Which of 12 crystals of four elements has a maximum zone-centre phonon frequency without LO shift of 1022.0 cm⁻¹? A deviation of up to 20.0 cm⁻¹ is accepted. The maximum zone-centre phonon frequency without LO shift is computed with PET-MAD-S 1.6 in UPET, for one crystal after another.

Each candidate has a mean nearest-neighbour distance from earlier calculations. These values are collected in the following table.

| candidate | structure | mean nearest-neighbour distance (Å) |
|---|---|---|
| TaNb2CN2 | C2 | 2.24 |
| HfSi3Ge2N8 | Cc | 1.77 |
| GaIn2Sb2N | P3m1 | 2.42 |
| Ga3SbAsP | Imm2 | 2.46 |
| AlPbS2F | P4/mmm | 2.33 |
| Ta5NbV2C8 | P2/m | 2.18 |
| TaWCN | Cm | 2.19 |
| LaYMgOs | F-43m | 3.13 |
| AlGaSbAs | Pmm2 | 2.53 |
| Nb4VC2N3 | P-6m2 | 2.20 |
| Ta2NbWSe8 | P2/m | 2.55 |
| Al3Ga4As4N3 | R3m | 2.12 |

Earlier results for crystals of four elements show that those with a larger mean nearest-neighbour distance mostly have a lower maximum zone-centre phonon frequency without LO shift. This guides the choice of candidates.

1. The first candidate is Ta2NbWSe8. Its maximum zone-centre phonon frequency without LO shift comes out as 270.7 cm⁻¹.
2. The result lies below the target. The search moves to a smaller mean nearest-neighbour distance. The next candidate is HfSi3Ge2N8, with 1.77 Å. It yields 1025.8 cm⁻¹.

The sought crystal has been found. No further candidates are checked.